# Candidates for a target maximum zone-centre phonon frequency without LO shift among crystals of space group Cmcm

The task is to find which of 9 crystals of space group Cmcm has a maximum zone-centre phonon frequency without LO shift of 897.71 cm⁻¹, within 30.00 cm⁻¹. Single-candidate runs with PBEsol in VASP are used. Table: mean nearest-neighbour distance of the candidates, from earlier calculations.

| candidate | mean nearest-neighbour distance (Å) |
|---|---|
| LiAuTe | 2.823 |
| AlNi | 2.371 |
| CsCu2I3 | 2.791 |
| TiAl2 | 2.722 |
| Al2Co | 2.475 |
| NaNbO3 | 2.074 |
| SrHfO3 | 2.172 |
| ScVO4 | 1.769 |
| SrSi | 2.845 |

For crystals of space group Cmcm, earlier results indicate that the maximum zone-centre phonon frequency without LO shift is mostly lower when the mean nearest-neighbour distance is larger. This is used to select candidates.

CsCu2I3 is taken first. Result: 158.45 cm⁻¹.

The value is below the target. The next candidate, NaNbO3, has a smaller mean nearest-neighbour distance (2.074 Å) and gives 902.46 cm⁻¹.

With a deviation from 897.71 cm⁻¹ inside the tolerance, this crystal is the one sought.